This search determines which of 12 films that contain silicon reaches an ionisation energy of 5.0 eV within 0.1 eV. The ionisation energy is obtained with rev-vdW-DF2 in CP2K, for one candidate per run. Structural relaxation was performed separately, with PBE.

For each candidate, the band gap from earlier calculations is as follows.

\begin{tabular}{lrrr}
\hline
candidate & crystal structure & film & band gap (eV) \\
\hline
HfTiSi2C4(11-20) & P3m1 & 8.1 Å & 0.9 \\
SiGe2Sn(11-20) & P3m1 & 8.3 Å, H-capped & 1.2 \\
HfSiC2(11-20) & R3m & 9.9 Å & 0.8 \\
SiGe(11-20) & wurtzite & 7.9 Å, H-capped & 1.8 \\
Si2Ge3Sn(100) & Pmn2\_1 & 8.2 Å, H-capped & 1.2 \\
Si2Ge2SnC(100) & Imm2 & 3.8 Å & 0.9 \\
TaSiC2(11-20) & R3m & 6.4 Å & 0.2 \\
SiSnC2(110) & I-42d & 6.7 Å & 0.5 \\
Si3N4(0001) & P6\_3/m & 7.3 Å & 1.9 \\
TiPtSi(110) & half-Heusler & 10.4 Å & 0.1 \\
SnGeSiC(11-20) & P3m1 & 7.5 Å & 0.2 \\
Si2Sn(110) & Imma & 5.8 Å, H-capped & 2.2 \\
\hline
\end{tabular}

Earlier results for films that contain silicon show that those with a larger band gap mostly have a higher ionisation energy. This guides the choice of candidates.

The search begins with Si2Sn(110), which gives 5.2 eV.

Above target. Selecting a smaller band gap: SiGe(11-20), band gap 1.8 eV, result 5.0 eV.

This is the crystal that was looked for. No further candidates are examined.